### Search of crystals of space group P-3m1 that contain nitrogen for a given minimum direct gap

Among 13 crystals of space group P-3m1 that contain nitrogen, one with a minimum direct gap of 4.98 eV, within 0.10 eV, is sought. Candidates are calculated one at a time with HSE06@PBE in GPAW 26.7.0. The crystal structures were relaxed beforehand with PBEsol.

The table gives the mean atomic mass, already known, for every candidate.

| candidate | mean atomic mass (u) |
|---|---|
| Hf2SN2 | 83.41 |
| Ca2NCl | 32.40 |
| YInN2 | 57.94 |
| MgBe2N2 | 14.07 |
| Zr2SN2 | 48.50 |
| SrMg2N2 | 32.85 |
| Be2CdN2 | 31.69 |
| Li2ZrN2 | 26.62 |
| SrZn2N2 | 49.28 |
| Li2SnN2 | 32.12 |
| Al2GaN3 | 27.62 |
| Ca2HN | 23.79 |
| ZnBe2N2 | 22.28 |

Earlier results for crystals of space group P-3m1 that contain nitrogen show that a higher mean atomic mass mostly goes with a smaller minimum direct gap. This guides the choice among the candidates.

First candidate: Zr2SN2, giving 2.79 eV.

The result is too low, so ZnBe2N2 follows, with a lower mean atomic mass of 22.28 u. It yields 4.96 eV.

With the result inside the tolerance of the target, this crystal is the one sought. The search took two runs.